Pressure as a means to set the density of VPb2BiO6 (P4/mmm)

This search seeks the pressure at which the density of VPb2BiO6 (P4/mmm) equals 9.25 g/cm³ within 0.02 g/cm³, computed with PBEsol in VASP 6.6.1. Calculations are available only at 0, 2, 4 and 6 GPa.

The first run, at 0 GPa, gives 9.11 g/cm³.

The current value is too low, and pressure raises the density. The search therefore moves to 2 GPa, with 9.25 g/cm³.

This satisfies the tolerance, and the search is complete after two runs.